**Finding the pressure that gives ZnTe (wurtzite) the wanted elastic constant C11**

We want to find the pressure at which ZnTe (wurtzite) has an elastic constant C11 of 94.6 GPa, give or take 1.0 GPa. To find it, we run PBEsol in VASP. We can only run the calculation at a fixed set of settings, namely 0, 1.5, 3 and 4.5 GPa.

The first run, at 0 GPa, gives 84.5 GPa. So the opening run was at the edge of the range, and it gave too low a value. There is no room to go further out, which means every remaining candidate is on one side. We take 1.5 GPa next and get 91.2 GPa.

That went the right way without reaching the target. Going further, to 3 GPa, gives 97.2 GPa. Here we run out of settings. The target, 94.6 GPa, falls between the results for 1.5 GPa and 3 GPa, which sit next to each other in the list, yet both miss the tolerance. The nearest is 3 GPa with 97.2 GPa, and a linear estimate between them puts the target at roughly 2.3 GPa.

The table below gathers the runs we just walked through, listed in the order they were done.

```
pressure (GPa)  C11 (GPa)
0                    84.5
1.5                  91.2
3                    97.2
```